Candidates among crystals that contain aluminium with a prescribed minimum direct gap

Among 10 crystals that contain aluminium, a crystal with a minimum direct gap of 4.505 eV, within 0.100 eV, is sought. Calculations with LDA in CP2K are carried out for one candidate after another. All calculations were performed on structures previously relaxed with PBE. The mean atomic mass of each candidate is already known and is listed below.

```
candidate	structure	mean atomic mass (u)
Al4SiGeS10	Pmn2_1	33
Sc3Al2N5	Immm	26
Al5GaN6	Cm	24
AlPO4	P3_121	20
AlGaO3	R-3	29
Sc3AlInN5	R3m	35
YAlO3	R32	33
LaAl2SbO6	R32	41
Al2O3	Pbcn	20
ScAl3O6	R3	22
```

For crystals that contain aluminium, earlier results indicate that the minimum direct gap mostly falls as the mean atomic mass rises. Candidates were therefore chosen on this basis.

AlPO4 is calculated first. A minimum direct gap of 5.356 eV is obtained.

With the result too high, Al5GaN6 is taken next, as its mean atomic mass of 24 u is higher. It gives 3.615 eV.

A straight line through the last two results puts the target at a mean atomic mass of about 22 u. Of the remaining candidates, ScAl3O6 comes closest (22 u), and it gives 5.050 eV.

For the mean atomic mass, the data obtained so far and the rule guiding the search place the wanted crystal between 22 u and 24 u. No untried candidate is found in this range, and the search is therefore closed without a match. Across three runs, the result nearest to 4.505 eV was recorded for ScAl3O6, at 5.050 eV.